The question here is at which thickness of a film with (100) faces the ionisation energy of MgF2 (rutile) reaches 8.974 eV, within 0.007 eV. We answer it with PBEsol calculations in SIESTA 5.4.2. The available settings are limited to 4.6, 6.9, 9.3 and 11.6 Å.

At 6.9 Å, the first calculation yields 9.040 eV. Since the value is too high and one run shows no direction, we add a run at 11.6 Å. It comes out at 9.123 eV. Since the value moved away from the target, we go the other way to 4.6 Å, which gives 8.976 eV. That is within the tolerance, so the search ends here.